Calculations with PBE in VASP were used to find the share of S replaced by Se at which ZrS2 (single layer) attains a mean nearest-neighbour distance of 2.7082 Å, within 0.0070 Å. The settings available for the runs are limited to 0, 25, 50, 75 and 100 %.

At 0 %, the first calculation yielded 2.5735 Å. Since the first run, at the outermost setting, gave too low a value, only one direction was left open. Accordingly, 50 % was examined next, and 2.6161 Å was obtained.

The change was in the correct direction but insufficient. A run at 75 %, further along, gave 2.6347 Å. The last step went in the right direction but not far enough, so the next run was made further on, at 100 %. It gave 2.7049 Å. As this falls within the tolerance, no further settings were examined.